Here's the question. At what share of Se replaced by P does the lattice parameter c of MgZnSe2 (R3m) reach 20.339 Å, within 0.020 Å? We answer it with PBEsol calculations in VASP 6.6.1. The choices are 0, 7.14, 12.5 and 25 %. Those are the only settings we can run.

First run: 25 %. Result: 20.602 Å. The first run used the extreme setting. Its value came out too high. That leaves one direction. We try 7.14 % and get 20.245 Å. Put a straight line through those two points. The target sits at roughly 11.8 %. We run 12.5 %, the nearest setting, and get 20.339 Å. That is inside the tolerance. We end the search after three runs.